**Selection from crystals of space group P3m1 that contain phosphorus by Young's modulus**

The question was which of 12 crystals of space group P3m1 that contain phosphorus has a Young's modulus of 75 GPa, within 2 GPa. The Young's modulus was calculated with PET-OMat-S in UPET, for one candidate at a time. For each candidate the formation energy was known beforehand from earlier calculations, as shown in the following table.

| candidate | formation energy (eV/atom) |
|---|---|
| Al2In4Sb3P3 | -0.17 |
| Al6Sb3As2P | -0.28 |
| BaSrPt2AsP | -1.01 |
| Al2Ga6AsP7 | -0.45 |
| In6Sb3As2P | -0.14 |
| In6AsP5 | -0.23 |
| GaInP2 | -0.29 |
| AlGeP | -0.36 |
| AlSbPN | -0.01 |
| Al2BiP | -0.13 |
| Ga5InP6 | -0.37 |
| Ga6Sb3As2P | -0.20 |

For crystals of space group P3m1 that contain phosphorus, a higher formation energy has been found in earlier results to go mostly with a lower Young's modulus. The choice was guided by this.

1. The first candidate taken was In6Sb3As2P, and its Young's modulus came out as 52 GPa.
2. Too low a result was obtained, and the next candidate, Ga5InP6, was picked for its lower formation energy of -0.37 eV/atom. Its result is 111 GPa.
3. By a linear estimate through the last two results, the target lies at a formation energy of about -0.23 eV/atom. Among the remaining candidates, In6AsP5 is closest, at -0.23 eV/atom, and gave 76 GPa.

The tolerance is met, so this is the crystal that was being looked for.